Problem: which of the 10 crystals of space group I4_1/amd that contain nitrogen has a density of 2.6 g/cm³, to within 0.3 g/cm³? The density is calculated with PBEsol in VASP 6.6.1, one candidate at a time.

For every candidate the mean atomic mass is known in advance:

| candidate | mean atomic mass (u) |
|---|---|
| SrLi4N2 | 20 |
| HfZnN2 | 68 |
| ScAlN2 | 25 |
| Ru2N | 72 |
| ZrHfN2 | 74 |
| ScNO4 | 20 |
| BaNa4N2 | 37 |
| CaHfN2 | 62 |
| Li3InN2 | 27 |
| MgHfN2 | 58 |

Among crystals of space group I4_1/amd that contain nitrogen, a higher mean atomic mass has mostly gone with a higher density in earlier results, and we use this to choose. First, ScAlN2: 4.2 g/cm³. Since the value exceeds the target, we choose a lower mean atomic mass: SrLi4N2 (20 u), which gives 2.5 g/cm³. This is the crystal we were looking for, so the search ends here.